Finding a suitable elastic constant C11 among crystals of space group P4/mmm

The aim is to find, among 13 crystals of space group P4/mmm, a crystal whose elastic constant C11 is 101 GPa to within 10 GPa. Candidates were calculated one after another using PET-OMAD-S in UPET. Earlier calculations provide the volume per atom for every candidate, as given in the following table.

```json
[
  {"candidate": "Ta2Al5Pt", "volume per atom (Å³)": 15.758},
  {"candidate": "CaHfCd2Sn4", "volume per atom (Å³)": 23.063},
  {"candidate": "CuAu", "volume per atom (Å³)": 14.184},
  {"candidate": "SrAgO2", "volume per atom (Å³)": 14.504},
  {"candidate": "AgMo3", "volume per atom (Å³)": 15.739},
  {"candidate": "MoSiN2", "volume per atom (Å³)": 9.563},
  {"candidate": "Cd3SnS4", "volume per atom (Å³)": 20.594},
  {"candidate": "TiRu6Mo", "volume per atom (Å³)": 13.787},
  {"candidate": "SrAuO2", "volume per atom (Å³)": 14.763},
  {"candidate": "NbAl6W", "volume per atom (Å³)": 15.214},
  {"candidate": "NaGaTeSe", "volume per atom (Å³)": 23.561},
  {"candidate": "SrMg4Si3", "volume per atom (Å³)": 21.647},
  {"candidate": "SrCuO2", "volume per atom (Å³)": 12.931}
]
```

Earlier results for crystals of space group P4/mmm show that those with a larger volume per atom mostly have a lower elastic constant C11. This tendency guides the choice of the next candidate. For MoSiN2, the first candidate, the calculated elastic constant C11 is 394 GPa. To lower the result, a candidate with a larger volume per atom is needed. Cd3SnS4, at 20.594 Å³, gives 108 GPa. Since the value is within the tolerance, this crystal is identified as the one sought, and no further candidates need to be examined.